### Searching crystals of space group C2/m for a given band gap

The aim is to find, among 13 crystals of space group C2/m, a crystal whose band gap is 1.63 eV to within 0.10 eV. Candidates were calculated one after another using PBE0@PBE in GPAW 26.7.0. Structural relaxation was carried out beforehand with PBE+D3(BJ), and the resulting structures were used without further change.

The table below lists the mean atomic mass of each candidate, which is already known.

\begin{tabular}{lr}
\hline
candidate & mean atomic mass (u) \\
\hline
WMoS4 & 68.01 \\
Zr3Se2S4 & 62.21 \\
MgZnS10 & 34.19 \\
Sn3Se4S2 & 81.79 \\
ZrHf2S6 & 71.17 \\
MgCdS10 & 38.11 \\
In2SeS & 85.17 \\
As2Te3 & 106.53 \\
Mg2ZnCl6 & 36.30 \\
Mo2Se3S & 76.81 \\
Mg2SnBr6 & 71.86 \\
MgHgS10 & 45.46 \\
Nb2O5 & 37.97 \\
\hline
\end{tabular}

The selection is guided by earlier results for crystals of space group C2/m: in these, a higher mean atomic mass mostly goes with a smaller band gap.

The search begins with MgZnS10, which gives 2.55 eV. As the result exceeds the target, the search moves to a higher mean atomic mass. The next candidate, MgHgS10 (45.46 u), yields 1.54 eV. With 1.54 eV, MgHgS10 reaches the target of 1.63 eV after two runs.